This entry seeks the biaxial strain in the (001) plane at which Sc3RuC4 (Immm) has a volume per atom of 10.771 Å³. A deviation of 0.020 Å³ is accepted. The runs use PBEsol in the unnamed code. The permitted settings are -3, -2, -1 and 0 %. Runs at other settings are not possible.

The first run, at 0 %, gives 11.237 Å³. It is known that stretching a crystal usually gives it more volume. The value reached so far is too high. The next run therefore uses -1 %. Its result is 11.078 Å³. The last two runs define a straight line. It meets the target at about -2.9 %. At -3 %, the nearest setting, the value is 10.764 Å³. The tolerance is met. The search is complete after three runs.